Using VASP with PBEsol, we calculate the effective electron mass of 15 crystals that contain magnesium one at a time, until one reaches 0.49 mₑ within 0.01 mₑ.

The table below summarizes the minimum direct gap of each candidate, taken from earlier calculations.

```
candidate   structure  minimum direct gap (eV)
Mg4SiSnO8         I-4                      2.8
Mg4Te2SeS        Amm2                      1.7
Mg3CdTe4        P-43m                      1.8
Mg3CdO4         P-4m2                      1.7
MgCd4S5           I-4                      1.4
MgHfO3           Cmce                      3.4
Mg2GeH2O5        Imm2                      3.9
MgSeO4           Cmcm                      3.1
MgSiAs2O8        Amm2                      2.2
MgZnGa4O8       F-43m                      2.9
Mg3ZnO4          Cmmm                      3.3
SrMgC4           Cmmm                      2.5
Mg2AsCl          P3m1                      1.2
MgGeP2          I-42d                      1.3
MgPb2TeSe2       Imm2                      0.8
```

Among crystals that contain magnesium, a larger minimum direct gap has mostly gone together with a larger effective electron mass in earlier results. This helps us decide which candidate to try next.

We start the search with Mg3CdO4 and obtain 0.30 mₑ.

This is too low, so we turn to a crystal with a larger minimum direct gap: MgSeO4, whose minimum direct gap is 3.1 eV. It gives 0.49 mₑ.

This crystal is the one we were looking for, so the search ends here.